There are 13 crystals of space group P3 to choose from. The target is a density of 12.8 g/cm³, with a tolerance of 0.3 g/cm³. The candidates are calculated one after another with MACE-MPA-0 in MACE 0.3.16. The following table gives the mean atomic mass of each candidate, which is already known.

| candidate | mean atomic mass (u) |
|---|---|
| Hf3W2MoN6 | 90 |
| BaLi2MgAsPO8 | 29 |
| Na6S5O | 26 |
| Ta3Nb2VN6 | 72 |
| Ba2ScAl3O8 | 38 |
| SiGe2SnO8 | 35 |
| Si9Sn2C | 42 |
| GeSn3O8 | 46 |
| HfTiSi2O8 | 34 |
| Cr3Ag2TeSeS5 | 62 |
| SrLi2MgAsPO8 | 26 |
| CaLi2MgAsPO8 | 22 |
| SiGe3O8 | 31 |

The choice of candidate follows earlier results. For crystals of space group P3, the mean atomic mass and the density mostly rise together. First, Ba2ScAl3O8 is calculated. The result is 3.8 g/cm³. This result is too low. So the next candidate should have a higher mean atomic mass. I chose Hf3W2MoN6, with a mean atomic mass of 90 u. It gives 13.0 g/cm³. The result lies within the tolerance. This crystal is the answer, found after two runs.